Among 11 selenium-doped crystals, we look for a substitution energy of -0.7 eV, within 0.1 eV, by computing one candidate at a time with PET-MAD-S 1.6 in UPET.

The table below gives the distance to the site's neighbours of every candidate from earlier calculations.

```
candidate  crystal structure                      defect  mean distance to neighbours (Å)
NbTe2                   C2/m  Se-doped, cell of 27 atoms                           2.5881
BaBiO3                   R-3  Se-doped, cell of 30 atoms                           1.8331
NbB                     Cmcm  Se-doped, cell of 28 atoms                           2.2371
AlGaSbP                  R3m  Se-doped, cell of 28 atoms                           2.6616
SnPbTe2               P4/mmm  Se-doped, cell of 32 atoms                           3.1389
Mg2AsH                P4/mmm  Se-doped, cell of 32 atoms                           2.8684
Cu4BrCl3                P3m1  Se-doped, cell of 32 atoms                           2.2940
HfTaN2                 P-6m2  Se-doped, cell of 36 atoms                           2.4501
SnTe               rock salt  Se-doped, cell of 32 atoms                           3.1412
Ga3AsPN                 P3m1  Se-doped, cell of 24 atoms                           2.4796
Cs2TeI6                Fm-3m  Se-doped, cell of 36 atoms                           2.8417
```

The choice of candidates follows a trend seen in earlier results for selenium-doped crystals. In these, a larger distance to the site's neighbours usually comes with a lower substitution energy.

The first candidate is Se-doped Cu4BrCl3, whose substitution energy comes out at 0.7 eV.

The value exceeds the target. We therefore choose Se-doped NbTe2, whose distance to the site's neighbours is larger at 2.5881 Å, and obtain -0.7 eV.

The value matches the target of -0.7 eV within the tolerance, so this crystal ends the search after two runs.